Problem: which of 12 crystals that contain tellurium has a mean nearest-neighbour distance of 2.596 Å, within 0.030 Å? I calculate the mean nearest-neighbour distance with SevenNet-l3i5 in SevenNet 0.13.0, one candidate at a time.

Known in advance is the mean atomic mass of each candidate, as follows.

```
candidate     structure  mean atomic mass (u)
GeAs2Te2S2         Imm2                  77.4
Ta4AlTe8          F-43m                 136.3
Ge4Te2SeS          Pmm2                  82.1
Co2WTeO8             P2                  46.4
HgZnTe2             R3m                 130.3
Mn4Hg2TeSe5        P3m1                  95.3
LiBTe2             P3m1                  68.2
YInTeSe            Ima2                 102.6
CoTe          NiAs type                  93.3
GaBiTeO6           P312                  55.8
ZnCu2GeTeSe3         P1                  78.7
Zn2CdHg3Te6          Cm                 134.2
```

I choose using a trend from earlier results for crystals that contain tellurium: where the mean atomic mass is higher, the mean nearest-neighbour distance is mostly larger as well. I begin with ZnCu2GeTeSe3 and get a mean nearest-neighbour distance of 2.453 Å. The result is below the target. Next I try CoTe, whose mean atomic mass is higher (93.3 u), and obtain 2.617 Å. With this I have found the crystal for the target of 2.596 Å after two runs.